**Finding the pressure that gives SiGeO4 (Cmmm) its wanted volume per atom**

The task: find the pressure that gives SiGeO4 (Cmmm) a volume per atom of 8.440 Å³, within 0.009 Å³. We use PBEsol in Quantum ESPRESSO. The available runs use 0, 1.5, 3 and 6 GPa, and nothing lies in between.

Starting at 0 GPa, we find 8.628 Å³. The current result is too high. Since pressure lowers the volume per atom, the next run moves to 1.5 GPa, which gives 8.579 Å³.

A linear estimate gives about 5.8 GPa. Since 6 GPa is the nearest available setting, we run it and get 8.439 Å³. This lies within the tolerance, so the search stops after three runs.